Determination of the biaxial strain in the (0001) plane at which LiNbO2 (P6_3/mmc) attains a target strain normal to the plane

The aim was to find the biaxial strain in the (0001) plane for which the strain normal to the plane of LiNbO2 (P6_3/mmc) equals -0.123 % to within 0.030 %. To this end, MACE-MPA-0 calculations were run with MACE 0.3.16. For this search, computations are limited to the settings -1, -0.5, +0.5 and +1 %.

At +1 %, a value of -0.294 % was obtained in the first run.

A value that is too low has been obtained up to this point. Since a crystal that is stretched in a plane usually gets thinner across it, the setting -0.5 % is selected next, and the result is 0.160 %.

A straight line through the last two runs reaches the target at about +0.44 %. The nearest available setting, +0.5 %, was used next and gave -0.138 %.

The tolerance is met, and the search is concluded with three runs in total.